A wanted maximum atomic spin moment among crystals of three elements: work so far

I have 9 crystals of three elements to choose from, and I want one with a maximum atomic spin moment of 6.6 μB within 0.2 μB. I compute the maximum atomic spin moment for one candidate at a time, with PBE+U in VASP 6.6.1. Here are the known values of the volume per atom for the candidates, taken from earlier calculations.

\begin{tabular}{lr}
\hline
candidate & volume per atom (Å³) \\
\hline
In4Fe2O9 (Pbam) & 13.7 \\
Gd3Pd7P4 (C2/m) & 17.1 \\
VCdF5 (Cmcm) & 15.2 \\
AlNi2F9 (P-3m1) & 13.1 \\
Ba4Cr2O7 (Cmce) & 16.8 \\
GdPdSn (Pnma) & 22.9 \\
Fe5SbO8 (C2) & 12.1 \\
EuPt2S3 (P4\_12\_12) & 23.5 \\
InFeF5 (Cmcm) & 15.7 \\
\hline
\end{tabular}

For crystals of three elements, the maximum atomic spin moment is mostly larger where the volume per atom is larger, according to earlier results. This guided my choice.

The first calculation, for Fe5SbO8, gives 4.3 μB. The value is below the target. I therefore chose Ba4Cr2O7, with its larger volume per atom of 16.8 Å³, and got 2.9 μB. Against the rule of thumb, Ba4Cr2O7 took the result further from the target. The volume per atom is clearly not the only factor, and the search goes on. Since the result is too low, I moved to EuPt2S3, whose volume per atom is larger at 23.5 Å³. The result is 6.7 μB. With this result, I have found the crystal I was looking for, after three runs.